### Picking one of the films with (100) faces by its ionisation energy

Take 10 films with (100) faces. We look for an ionisation energy of 4.7 eV, with a tolerance of 0.1 eV. We calculate one crystal after another with PBE in Quantum ESPRESSO 7.5.

The table below lists the band gap for each candidate. These values come from earlier calculations.

```
candidate        crystal structure              film  band gap (eV)
HfTiO4(100)                   C2/m             5.1 Å           2.71
LuTiClO3(100)                 C2/m             4.8 Å           2.56
Zn5TeSe2S2(100)              I-4m2             4.0 Å           1.78
Sr2TiSnO6(100)                I4/m             5.7 Å           2.89
HgWTeO6(100)               P-42_1m             5.3 Å           2.98
CdHg4S5(100)                 I-4m2             6.4 Å           0.89
Na2La2Sb2O(100)               Imm2             9.4 Å           0.40
Si2Sn(100)                    C2/m  12.3 Å, H-capped           0.60
GaAlN2(100)                 Pca2_1             8.2 Å           2.02
CaZrO3(100)                   Pnma             5.8 Å           3.47
```

Among films with (100) faces, earlier results link the two properties. A larger band gap mostly comes with a higher ionisation energy. That guides the next choice.

1. Take GaAlN2(100) first. It gives 5.6 eV.
2. The value is above the target. Next comes a crystal with a smaller band gap: Si2Sn(100), at 0.60 eV. Its result is 4.5 eV.
3. A linear estimate from the last two points says the band gap should be about 0.86 eV. The closest remaining candidate is CdHg4S5(100), with 0.89 eV. Its result is 5.6 eV.

Start with the rule that guided the search. Combined with our results, it says the band gap should lie between 0.60 eV and 0.89 eV. Then compare that with the candidates still untried. There is no overlap. The nearest we came was 4.5 eV, for Si2Sn(100). So we stop here without finding the crystal we wanted.